The question here is at which biaxial strain in the (001) plane the effective hole mass of PbBr2 (rutile) reaches 0.913 mₑ, within 0.020 mₑ. Calculations with PBE in GPAW are used to answer it. The calculations were performed on crystal structures previously relaxed with PBEsol. Only the settings -1, -0.5, 0, +0.5 and +1 % can be used for the calculations.

Starting at 0 %, the calculation gives 1.000 mₑ. That is above the target, but one point does not tell which way to go. A run at +1 % gives 0.831 mₑ. Drawing a straight line through the last two results gives about +0.51 % for the target. The closest setting that can be run is +0.5 %. It gives 0.916 mₑ. That result is close enough to 0.913 mₑ, and the search stops.